For TaNbSe8 (P422), we search for the biaxial strain in the (001) plane that brings the density to 6.75 g/cm³ within 0.01 g/cm³. Each run is a PBE calculation in GPAW. For this question the available settings are -2.25, -1.5, -0.75 and 0 %. Intermediate values cannot be run.

The first run, at 0 %, gives 6.48 g/cm³. The result so far is too low, and stretching a crystal usually lowers its density. On that basis the search continues with -1.5 %, which returns 6.66 g/cm³. Drawing a straight line through the last two results, we expect the target at about -2.25 %. The nearest setting we can use is -2.25 %, and it gives 6.75 g/cm³. The result lies within the tolerance, which completes the search after three runs.

The table below lists all of the runs described above, in the order in which they were made.

| strain (%) | density (g/cm³) |
|---|---|
| 0 | 6.48 |
| -1.5 | 6.66 |
| -2.25 | 6.75 |